Search for a given minimum direct gap among crystals that contain aluminium

This entry seeks, among 8 crystals that contain aluminium, one with a minimum direct gap of 3.30 eV, within 0.10 eV. The minimum direct gap is calculated for one candidate at a time with PBE in Quantum ESPRESSO. Each candidate's mean nearest-neighbour distance, taken from earlier calculations, is shown in the following table.

| candidate | structure | mean nearest-neighbour distance (Å) |
|---|---|---|
| InAlN2 | Cm | 1.97 |
| Al3Ga2As5 | R3m | 2.48 |
| Y2AlGa2InN6 | P1 | 2.01 |
| ScAlP2 | P3m1 | 2.43 |
| NbAlO4 | Imm2 | 1.84 |
| AlH3 | Pnnm | 1.72 |
| Sc3AlN4 | I4/mmm | 2.16 |
| Al2AsP | P3m1 | 2.41 |

Within crystals that contain aluminium, earlier results link a larger mean nearest-neighbour distance to a smaller minimum direct gap in most cases, which guides the choice of candidates. Starting with Y2AlGa2InN6 gives 2.22 eV. The value is below the target. A candidate with a smaller mean nearest-neighbour distance, AlH3 at 1.72 Å, gives 3.31 eV. This crystal matches the target of 3.30 eV and is the one that was looked for. The search ends after two runs.